We look for an effective electron mass of 0.405 mₑ, within 0.010 mₑ, among 9 crystals that contain oxygen. The candidates are calculated one after the other with PBE, run in Quantum ESPRESSO.

For every candidate, the minimum direct gap is already known from earlier calculations. Here they are.

| candidate | minimum direct gap (eV) |
|---|---|
| Zr2TiSiO8 (I-4) | 3.39 |
| ScAlCu2O4 (C2/m) | 1.95 |
| Cs6IBrO2 (P4/mmm) | 0.41 |
| LuBiO3 (P3m1) | 1.84 |
| ScTaO4 (I-4m2) | 3.10 |
| RbNbO3 (cubic perovskite) | 1.97 |
| LaLuAl2O6 (P-3m1) | 3.73 |
| RbZr2InO6 (I-42m) | 1.72 |
| ZrHfGe2O8 (C2/m) | 1.42 |

Earlier results for crystals that contain oxygen show that those with a larger minimum direct gap mostly have a larger effective electron mass. We use this to guide the choice.

First in line is ZrHfGe2O8. The calculated effective electron mass is 0.343 mₑ. That is too low, so next we pick a crystal with a larger minimum direct gap: LuBiO3, at 1.84 eV. It gives 0.383 mₑ. The last two results define a straight line. It reaches the target at a minimum direct gap of roughly 2.07 eV, so we take RbNbO3, with 1.97 eV. The result is 0.399 mₑ. This crystal meets the target of 0.405 mₑ. The search took three runs.